The task: find one of 9 films that contain gallium whose band gap is 3.7 eV, within 0.1 eV. We calculate candidates one by one with r2SCAN in the unnamed plane-wave code.

Here is the mean nearest-neighbour distance of each candidate, as known from earlier calculations.

```
candidate,crystal structure,film,mean nearest-neighbour distance (Å)
Ga2InP3(10-10),P6_3mc,3.4 Å,2.319
GaAlP2(11-20),P3m1,5.7 Å,2.326
GaIn3P4(010),Cm,6.1 Å,2.443
GaIn3Te4(100),I-42m,4.1 Å,2.896
AlGa2SbAs2(11-20),P3m1,4.1 Å,2.431
ThGaSi(100),I-4m2,8.3 Å,2.643
AlGa3Pt2(001),–,"8 Å, Al at the surface",2.550
AlGaO3(010),Cc,11.2 Å,1.728
GaInO3(001),C2/m,11.8 Å,1.889
```

Earlier results for films that contain gallium show that those with a larger mean nearest-neighbour distance mostly have a smaller band gap. We use this to guide the choice.

Candidate one is GaIn3Te4(100). The calculation gives 0.9 eV.

The value falls short. We choose GaInO3(001), whose mean nearest-neighbour distance of 1.889 Å is smaller. The calculation yields 1.1 eV.

We need a higher value, so we move to a smaller mean nearest-neighbour distance. AlGaO3(010) has 1.728 Å and gives 3.7 eV.

This crystal fits the target of 3.7 eV. We end the search here.